The mean nearest-neighbour distance of crystals that contain nitrogen: finding a match to a target

Among 10 crystals that contain nitrogen, one with a mean nearest-neighbour distance of 2.23 Å, within 0.02 Å, is sought. Candidates are calculated one at a time with SevenNet-0 in SevenNet 0.13.0. For all candidates the mean atomic mass is known beforehand:

| candidate | mean atomic mass (u) |
|---|---|
| Al4InN5 (R3m) | 29.28 |
| Hf2Nb3N5 (I4/mmm) | 70.57 |
| HfTi2Nb3N6 (C2/m) | 53.08 |
| HfVMo2N4 (Pmm2) | 59.67 |
| MgSiN2 (P3m1) | 20.10 |
| HfTaN2 (P4/mmm) | 96.86 |
| Al3BN4 (P3m1) | 18.47 |
| YAl2Ga2N5 (R3m) | 35.24 |
| AlB3N4 (P-43m) | 14.43 |
| YScAlN3 (Imm2) | 33.81 |

Among crystals that contain nitrogen, a higher mean atomic mass mostly goes with a larger mean nearest-neighbour distance, according to earlier results. The search uses this. The first result, for HfVMo2N4, is 2.13 Å. That is too low, so a crystal with a higher mean atomic mass comes next: Hf2Nb3N5, with 70.57 u. It gives 2.21 Å. This is the crystal that was looked for, and the search ends.